Pressure required for a target band gap in Al2B2AsN3 (Pmm2)

This entry documents a search for the pressure at which Al2B2AsN3 (Pmm2) attains a band gap of 0.63 eV (tolerance 0.04 eV), using rVV10 in VASP. Results exist for the settings 0, 2, 4, 6 and 8 GPa only. Intermediate settings were not computed.

At 8 GPa, the initial calculation yields 0.26 eV. A value that is too low at the outermost setting leaves only one direction open. This was the outcome of the first run, and the search continued with 4 GPa, which gave 0.65 eV. The result is close enough to 0.63 eV, so no further runs are needed. The search took two runs.